Matching a chosen band gap among crystals of space group P3m1 that contain sulfur: a worked exercise

The task is to find, among 13 crystals of space group P3m1 that contain sulfur, a crystal with a band gap of 2.89 eV, within 0.06 eV. The band gap is computed for one candidate after another, using LDA (VWN) in FLEUR. Before these calculations, all structures had been relaxed with PBEsol. The table below gives the known mean atomic mass of every candidate.

| candidate | mean atomic mass (u) |
|---|---|
| CdSnS2 | 73.8 |
| CdHgTeS | 118.2 |
| MgZn2SeS2 | 49.7 |
| Cd6SeS5 | 76.1 |
| ZnCd2HgS4 | 77.4 |
| ZnBeS2 | 34.6 |
| HgPdS2 | 92.8 |
| Zn5HgS6 | 60.0 |
| CdPbTeS | 119.8 |
| Zn6SeS5 | 52.6 |
| Hg6SeS5 | 120.2 |
| MgCdTeS | 74.1 |
| MnBiSeS | 93.7 |

Among crystals of space group P3m1 that contain sulfur, a higher mean atomic mass mostly goes with a smaller band gap. This is known from earlier results. It helps us choose the next candidate.

1. We start with Cd6SeS5. The calculation gives 0.54 eV.
2. That value is too low. A lower mean atomic mass should help, so we try ZnBeS2 (34.6 u). The result is 2.89 eV.

The result agrees with the target 2.89 eV within the tolerance. The search ends with this crystal after two runs.